Calculations with PBEsol (Quantum ESPRESSO) were used to establish which share of Ta replaced by V brings the Young's modulus of TaB2 (P6/mmm) to 525.8 GPa, with a tolerance of 4.0 GPa. Only the settings 0, 33.3, 66.7 and 100 % were accessible in the calculations.

Starting at 66.7 %, the calculation yields 557.0 GPa. With the result too high and no direction yet known, a second calculation at 100 % gives 599.9 GPa. The linear estimate based on the last two runs is about 42 %. Running at the nearest available setting, 33.3 %, yields 539.4 GPa. Moving in the same direction but further, to 0 %, yields 523.3 GPa. With this value inside the tolerance, the search is complete.